We ask at which biaxial strain in the (001) plane the volume per atom of Cd6TeSe2S3 (Cm) reaches 27.51 Å³, within 0.04 Å³, and answer with Stillinger-Weber calculations in LAMMPS 22 Jul 2025. We restrict the search to -1, -0.5, 0, +0.5 and +1 %, since these are the only settings at which a run is possible.

We begin at +0.5 %, which gives 27.34 Å³. So far the result is too low. We know that stretching a crystal usually gives it more volume. This points us to +1 %, and the run there gives 27.52 Å³. That value lies close enough to the target, 27.51 Å³, and we stop after two runs. Between the runs, an interpolation places exactly 27.51 Å³ at about +0.972 %.